The question here is at which share of Cl replaced by Br the maximum zone-centre vibration frequency of Cs2SnCl6 (Fm-3m) reaches 278.8 cm⁻¹, within 2.0 cm⁻¹. We answer it with PBEsol calculations in VASP. The settings available for a run are 0, 33.3, 66.7, 83.3 and 100 %, and nothing in between.

To begin, we calculate at 83.3 %. The result is 268.9 cm⁻¹. Too low so far. A second run at 33.3 % will show which direction to take, and it gives 285.1 cm⁻¹. Drawing a straight line through the last two points puts the target near 53 %. We run at 66.7 %, the closest setting we can use, and get 279.7 cm⁻¹. This meets the target within the tolerance. The search took three runs in total.